### Finding a crystal with a set effective electron mass among crystals that contain phosphorus

We are looking among 12 crystals that contain phosphorus for one with an effective electron mass of 0.04 mₑ, to within 0.01 mₑ. Each candidate is calculated separately with r2SCAN in the unnamed plane-wave code.

The table below lists the minimum direct gap of each candidate, taken from earlier calculations.

| candidate | structure | minimum direct gap (eV) |
|---|---|---|
| GaIn4AsP4 | R3m | 0.50 |
| Al3CuP2Te2 | P-4m2 | 0.87 |
| AlIn3AsP3 | Cm | 1.39 |
| MgPbAsP | I2_12_12_1 | 0.48 |
| MgCdPb2P4 | I-4 | 0.31 |
| Sr2ZnAsP | Cmc2_1 | 0.91 |
| Al2In3P5 | I-4m2 | 1.66 |
| K4CdP2 | R-3m | 1.26 |
| Ta2NbPO10 | Pm | 2.39 |
| Al3Ga2AsP4 | R3m | 2.06 |
| Ga4SbAsP2 | Amm2 | 0.45 |
| Al2InAsP2 | P3m1 | 2.19 |

Among crystals that contain phosphorus, a larger minimum direct gap mostly goes with a larger effective electron mass, according to earlier results. This tells us where to look first.

We start with Al2In3P5, which gives 0.22 mₑ. To bring the value down we choose a smaller minimum direct gap: Sr2ZnAsP has 0.91 eV and gives 0.18 mₑ. Too high. The next candidate is Ga4SbAsP2, with a smaller minimum direct gap of 0.45 eV, and it gives 0.08 mₑ. Above target, so we go to MgCdPb2P4, whose minimum direct gap is smaller at 0.31 eV. Result: 0.04 mₑ. This is close enough to the target of 0.04 mₑ, and the search ends with this crystal after four runs.